**Selecting among crystals that contain tellurium a crystal with a prescribed maximum zone-centre phonon frequency without LO shift**

From 10 crystals that contain tellurium, a crystal is to be identified whose maximum zone-centre phonon frequency without LO shift is 467.4 cm⁻¹, within 20.0 cm⁻¹. The maximum zone-centre phonon frequency without LO shift is obtained one candidate at a time from SevenNet-0 calculations in SevenNet. The mean nearest-neighbour distance of each candidate is known from earlier calculations and is listed below.

| candidate | structure | mean nearest-neighbour distance (Å) |
|---|---|---|
| Mn2TeS | C2/m | 2.680 |
| Al2TeC | R3m | 2.133 |
| K2TiTeO6 | Amm2 | 2.055 |
| Zn4TeSe3 | Cm | 2.514 |
| Cu2HgSiTe3S | Cm | 2.431 |
| TaTeS | F-43m | 2.594 |
| PdPtTeSe | Pmm2 | 2.505 |
| Sn4Te2SeS | C2/m | 3.020 |
| CuAsTe2 | R-3m | 2.823 |
| Zn5PbTe6 | P3m1 | 2.716 |

Among crystals that contain tellurium, the maximum zone-centre phonon frequency without LO shift has in earlier results mostly fallen as the mean nearest-neighbour distance rises, and the search is guided accordingly. The first candidate is Sn4Te2SeS, whose maximum zone-centre phonon frequency without LO shift comes out as 143.6 cm⁻¹. The value is too low. Taking TaTeS next, whose mean nearest-neighbour distance is 2.594 Å and thus smaller, gives 328.9 cm⁻¹. To raise the result, the search moves to a smaller mean nearest-neighbour distance: Cu2HgSiTe3S, with 2.431 Å, gives 469.0 cm⁻¹. This crystal therefore satisfies the condition, and the search ends after three runs.